## Finding a crystal with a given density among crystals that contain cobalt

Here the question is which of 13 crystals that contain cobalt reaches a density of 6.02 g/cm³, give or take 0.10 g/cm³. The density is computed for one candidate at a time, with PET-OMat-S+D3(BJ) in UPET. The table gives the known mean atomic mass of every candidate.

| candidate | mean atomic mass (u) |
|---|---|
| Co3O4 (Fd-3m) | 34.40 |
| Co4Sb3AsS4 (R3) | 67.01 |
| Co4SbAs3S4 (R3) | 59.21 |
| CoGe (P2_13) | 65.78 |
| TiCoSb (half-Heusler) | 76.19 |
| CoCu2SnS4 (Fmm2) | 54.12 |
| NaCoO2 (R-3m) | 28.48 |
| CoAgO2 (P6_3/mmc) | 49.70 |
| Li2AlCoO4 (C2/m) | 20.47 |
| VCoSi (half-Heusler) | 45.99 |
| Co4Si3Ge (R3) | 49.08 |
| ZrTiCo2As2 (P-4m2) | 67.80 |
| ZrTiCo2Sb2 (P-4m2) | 83.41 |

We can use a trend from earlier results for crystals that contain cobalt: those with a higher mean atomic mass mostly show a higher density.

1. The first candidate is Co4SbAs3S4, and its density comes out as 6.78 g/cm³.
2. Since the result is above the target, the next candidate should have a lower mean atomic mass. We choose Co4Si3Ge (49.08 u), which gives 7.50 g/cm³.
3. With Co4Si3Ge, the result moved the wrong way. The rule of thumb is only a rough guide, and the mean atomic mass is not all that matters. We carry on. Because the last result is too high, the next choice is NaCoO2, a crystal with a lower mean atomic mass (28.48 u). It gives 5.07 g/cm³.
4. A linear estimate from the last two results places the target near a mean atomic mass of 36.53 u. The nearest remaining candidate is Co3O4 (34.40 u), which yields 6.04 g/cm³.

This crystal therefore meets the target of 6.02 g/cm³, and the search is complete.